Matching the volume per atom of TaGe2 (P6_222) to a target by changing the share of Ta replaced by Nb

This section finds the share of Ta replaced by Nb that gives TaGe2 (P6_222) a volume per atom of 16.07 Å³. The tolerance is 0.01 Å³. PET-MAD-S 1.6 calculations in UPET 0.3.1 are used. The choice of setting is limited to 0, 33.3, 66.7 and 100 %.

At 0 %, the first run gives 15.92 Å³. The first run used a setting at one end of the range. Its result was too low. Only settings on one side remain, so the next run uses 33.3 %. It gives 16.00 Å³. From a straight line through the last two points, the target lies at about 62 %. The run at 66.7 % gives 16.07 Å³. This value is within the tolerance of the target. The search took three runs in total.